Which of 8 crystals that contain germanium reaches a maximum zone-centre phonon frequency without LO shift of 566.37 cm⁻¹, within 20.00 cm⁻¹? To answer this, the maximum zone-centre phonon frequency without LO shift is calculated with GFN1-xTB in tblite, one candidate after another. The table below gives the mean nearest-neighbour distance of the candidates, taken from earlier calculations.

\begin{tabular}{lrr}
\hline
candidate & structure & mean nearest-neighbour distance (Å) \\
\hline
Si3Ge2Sn & Imm2 & 2.462 \\
Ge3C & P2\_1/m & 2.142 \\
Ge7Sn & P-43m & 2.522 \\
SiGe2 & fluorite & 2.675 \\
Ge5C3 & P-43m & 2.127 \\
TiSi4GeN8 & F-43m & 1.911 \\
SiGe3Sn6 & R3m & 2.633 \\
GeSnC14 & P-4m2 & 1.654 \\
\hline
\end{tabular}

For crystals that contain germanium, earlier results indicate that a larger mean nearest-neighbour distance mostly comes with a lower maximum zone-centre phonon frequency without LO shift. This relation is used to direct the search.

Starting with GeSnC14, the calculation gives a maximum zone-centre phonon frequency without LO shift of 1298.64 cm⁻¹. The result is too high, so a candidate with a larger mean nearest-neighbour distance is needed, and Ge7Sn, at 2.522 Å, gives 229.86 cm⁻¹. From a straight line through the last two results, the target should correspond to a mean nearest-neighbour distance of roughly 2.249 Å, and the nearest remaining candidate, Ge3C with 2.142 Å, gives 565.75 cm⁻¹. This crystal thus meets the target of 566.37 cm⁻¹, which concludes the search.